# Search over biaxial strain in the (110) plane for a set in-plane stress in BaSrTi2O6 (P4mm)

For BaSrTi2O6 (P4mm), at which biaxial strain in the (110) plane does the in-plane stress come to -6.46 GPa within 0.60 GPa? This is settled by PET-OMAD-S calculations in UPET. Runs can only be done at -2, -1, +1 and +2 %. Nothing in between is available.

Starting at +2 %, the result is 4.93 GPa.

Current result too high. Physically, more stretching needs more tensile stress. That points towards +1 %, which returns 2.58 GPa.

On a straight line through the last two results, the target would lie at about -2.8 %. The nearest setting to hand is -2 %. It gives -6.29 GPa.

That is near enough to -6.46 GPa. Search finished after three runs.